The task is to find, among 8 crystals of space group C2/m, one with a band gap of 5.319 eV, give or take 0.100 eV. Each candidate is calculated in turn with mBJ in VASP 6.6.1. A separate method, PBE, was used to relax the structures first.

The following table lists the known mean atomic mass of each candidate:

| candidate | mean atomic mass (u) |
|---|---|
| Mg3ZnO4 | 25 |
| ScAlCu2O4 | 33 |
| AgPS3 | 47 |
| InCu7O4 | 52 |
| NaCrO2 | 27 |
| Mg5ZnO6 | 24 |
| Ti3SiO8 | 25 |
| Cs2Ni2PdSe4 | 90 |

The choice of candidates draws on a trend seen in crystals of space group C2/m. There, a higher mean atomic mass mostly goes with a smaller band gap.

The first candidate is Ti3SiO8. Its band gap comes out at 2.490 eV. The result is too low. The next pick is Mg5ZnO6, with a lower mean atomic mass of 24 u. It returns 5.342 eV. That result is close enough to the target of 5.319 eV. The search ends with this crystal.